The question is at which pressure the entropy at 298 K of Mo (bcc) reaches 28.20 J/(K·mol of atoms), within 0.06 J/(K·mol of atoms). I answered it with calculations using PBEsol in Quantum ESPRESSO 7.5. Settings other than 0, 2.5, 5 and 7.5 GPa could not be run, so only those values are covered.

The first run, at 0 GPa, gives 28.64 J/(K·mol of atoms). With the first run at the end of the range already too high, the search could only move one way. Running 2.5 GPa gave 28.32 J/(K·mol of atoms). Right direction, not far enough. Going further to 5 GPa gives 28.01 J/(K·mol of atoms). No setting hits the target. The target of 28.20 J/(K·mol of atoms) lies between the results for 2.5 GPa and 5 GPa, two neighbouring settings, but neither is within tolerance. The closest is 2.5 GPa at 28.32 J/(K·mol of atoms), and a straight line between the two results reaches the target at about 3.5 GPa.